The aim is to find, among 9 crystals that contain oxygen, a crystal with a minimum direct gap of 2.56 eV within 0.20 eV. Candidates are calculated one after another with vdW-DF2 in SIESTA 5.4.2. Before these calculations, all structures were relaxed with PBE. The candidates and their known values of the mean atomic mass are given below.

| candidate | structure | mean atomic mass (u) |
|---|---|---|
| CO2 | P3_121 | 14.67 |
| LiNbO3 | R-3 | 29.57 |
| Mg4Zn3O7 | R3m | 28.95 |
| WSnO5 | Pmn2_1 | 54.65 |
| GeSnO4 | Cmmm | 42.56 |
| ZnIn4CdO8 | F-43m | 54.65 |
| SiO2 | P3_121 | 20.03 |
| ZnGa4CdO8 | F-43m | 41.76 |
| LaNbO4 | P-4m2 | 49.30 |

Among crystals that contain oxygen, a higher mean atomic mass mostly goes with a smaller minimum direct gap, according to earlier results. The search uses this to choose the next candidate.

The first candidate is WSnO5, and its minimum direct gap comes out as 1.14 eV. The result lies below the target. The next candidate therefore has a lower mean atomic mass: GeSnO4, at 42.56 u, which gives 0.34 eV. For GeSnO4, the result moved away from the target. This shows that the mean atomic mass is not the whole story. The search goes on from here. To bring the value up, the search moves to a lower mean atomic mass. With 28.95 u, Mg4Zn3O7 is chosen, and it gives 2.47 eV. This is the crystal that was sought, and no further candidates need to be checked.